### Target minimum direct gap of Al4GaP5 (R3m): determination of the biaxial strain in the (0001) plane

Target: a minimum direct gap of 1.9 eV for Al4GaP5 (R3m), within 0.1 eV, set by biaxial strain in the (0001) plane. Runs use PBEsol in VASP 6.6.1. The accessible settings are limited to 0, +1, +2 and +3 %.

The search begins at 0 %, giving 2.1 eV.

The first run used an extreme setting and gave a value that is too high, which leaves settings on one side only. The next is +1 %, giving 1.9 eV.

This meets the target within the tolerance, and no further runs are needed.